## A target elastic constant C44 among crystals of space group I4/mmm that contain oxygen

Using the unnamed code and PBE, the elastic constant C44 of 8 crystals of space group I4/mmm that contain oxygen is calculated one candidate at a time until a value of 28.27 GPa within 2.00 GPa is found. The formation energy of each candidate is known from earlier calculations and is listed below.

| candidate | formation energy (eV/atom) |
|---|---|
| LiAgO | -1.032 |
| Ba3Zr2O7 | -3.174 |
| BaO2 | -1.883 |
| Zr3NbO8 | -3.062 |
| Ba3Sn2O7 | -2.269 |
| LiAuO | -0.989 |
| TaNbAl2Pb4O12 | -2.144 |
| Ba3V2O7 | -2.670 |

For crystals of space group I4/mmm that contain oxygen, earlier results indicate that the elastic constant C44 is mostly lower where the formation energy is higher. Candidates are chosen accordingly.

The elastic constant C44 of LiAuO, taken first, comes out as 16.96 GPa. With the result too low, LiAgO is calculated next, as its formation energy of -1.032 eV/atom is lower. The value obtained is 15.75 GPa. The result for LiAgO moved away from the target, against the rule of thumb, so the formation energy is not all that counts. The search is continued. As the last value lies below the target, BaO2, with a lower formation energy of -1.883 eV/atom, follows. It yields 28.60 GPa. The target of 28.27 GPa is met, so this is the crystal that was looked for.